Calculations with PET-MAD-S 1.6, carried out in UPET 0.3.1, were used to determine the strain along [001] under uniaxial stress at which the density of ZrTi7N4 (Amm2) equals 5.312 g/cm³ within 0.007 g/cm³. The search is restricted to the computed settings, namely -3, -2, -1 and 0 %.

At 0 %, the initial calculation yields 5.226 g/cm³. As stretching a crystal usually lowers its density, and the value obtained so far was too low, the search continued with −1 %. The result was 5.258 g/cm³.

On a straight line through the last two results, the target lies at approximately −2.7 %. At −3 %, the closest available setting, the value is 5.325 g/cm³. The target lies between the results at −3 % and −1 %, so the next run is made at −2 %, between them. It gives 5.291 g/cm³. The search ends without a match. Settings −3 % and −2 % are neighbours, and their results bracket 5.312 g/cm³, yet both fall outside the tolerance. Linear interpolation places the target at roughly −2.6 %. The nearest result is that of −3 %, namely 5.325 g/cm³.